Finding the biaxial strain in the (010) plane that gives Ge7Sn5 (C2) a chosen density

We want to find the biaxial strain in the (010) plane at which Ge7Sn5 (C2) has a density of 6.205 g/cm³, give or take 0.020 g/cm³. To do so, we run calculations with r2SCAN in VASP 6.6.1. It helps to keep in mind that the calculations cover just -1.5, 0, +1.5 and +3 %, and nothing beyond these settings.

Starting at +3 %, the calculation returns 5.846 g/cm³. It is known that stretching a crystal usually lowers its density. Because the result obtained so far is too low, the next run uses +1.5 %, and it yields 5.962 g/cm³. A straight line through the last two runs reaches the target at about −1.6 %. The nearest available setting is −1.5 %, which gives 6.212 g/cm³. The target of 6.205 g/cm³ has now been reached closely enough, and the search finishes after three runs.